# The Young's modulus of crystals of space group P-43m and how to select by it

We want to find, among 16 crystals of space group P-43m, a crystal with a Young's modulus of 261 GPa, allowing 10 GPa either way. The Young's modulus is calculated one candidate after another with PBEsol in VASP.

From earlier calculations we have the volume per atom for each candidate. These values are shown below.

```
candidate    volume per atom (Å³)
Zn4TeO3                    15.031
Si3C5                       9.134
Be4SO3                      8.564
Cd4TeSe3                   29.681
K7NaS4                     31.789
Mg3CdS4                    23.054
Zn4Te3S                    25.589
Nb4Co4SiGe3                14.812
Na2Zn3Te4                  29.635
Ti4Pt4SnPb3                20.163
Cu3PSe4                    20.209
ZrTi3Pd4Sn4                19.662
K7NaSe4                    35.530
V4Co4SiGe3                 13.304
In4Sb3N                    28.768
Ga3AlN4                    11.136
```

For crystals of space group P-43m, earlier results indicate that volume per atom and Young's modulus mostly run against each other. A larger volume per atom tends to mean a smaller value of Young's modulus, and we let this steer the search. The search opens with K7NaS4, whose Young's modulus is 25 GPa. The value lies below the target, so the next candidate should have a smaller volume per atom. We take ZrTi3Pd4Sn4, with 19.662 Å³, and obtain 145 GPa. That falls short, so we pick a candidate with a smaller volume per atom, namely V4Co4SiGe3 (13.304 Å³), which yields 255 GPa. This crystal is therefore the one we were looking for.